PBEsol calculations in VASP are used to find the thickness of a hydrogen-capped film with (11-20) faces that gives Si3Ge (R3m) an electron affinity of 3.37 eV. A result within 0.02 eV counts as a match. The settings that can be computed are 5.8, 7.8, 9.7 and 11.6 Å.

First run: 3.55 eV at 7.8 Å. The value lies above the target. A second point is needed. At 5.8 Å, the result is 3.37 eV. The search ends here, after two runs. The result is within the tolerance.